Here we search among 9 films that contain selenium for a minimum direct gap of 0.78 eV. A result within 0.04 eV counts as a match. We calculate the candidates one after another with PBEsol in VASP. Here are the candidates together with their mean nearest-neighbour distances, taken from earlier calculations.

| candidate | crystal structure | film | mean nearest-neighbour distance (Å) |
|---|---|---|---|
| SnPb2TeSe2(010) | Immm | 13.1 Å | 2.907 |
| Cd3TeSeS(010) | Cm | 8.7 Å | 2.554 |
| LiInSe2(110) | I-42d | 8.4 Å | 2.507 |
| Pb5TeSe2S2(11-20) | R-3m | 4.3 Å | 2.776 |
| ZnSe(10-10) | wurtzite | 10.4 Å | 2.392 |
| Pb4Se3S(110) | P4/mmm | 6.0 Å | 2.748 |
| InCuSe2(11-20) | R3m | 4.1 Å | 2.422 |
| SnPb2Te2Se(100) | Imm2 | 4.4 Å | 2.863 |
| MgZn3SeS3(010) | Cm | 3.9 Å | 2.277 |

Among films that contain selenium, a larger mean nearest-neighbour distance mostly goes together with a smaller minimum direct gap, as earlier results show. This gives us a useful hint for choosing the next candidate.

To begin, we calculate SnPb2TeSe2(010) and obtain a minimum direct gap of 0.46 eV.

Too low, so next comes Pb5TeSe2S2(11-20) with a smaller mean nearest-neighbour distance of 2.776 Å, giving 1.51 eV.

If we draw a straight line through the last two results, it reaches the target at a mean nearest-neighbour distance of roughly 2.867 Å. The closest remaining candidate is SnPb2Te2Se(100) (2.863 Å), which gives 0.76 eV.

We can stop here: this crystal meets the target of 0.78 eV.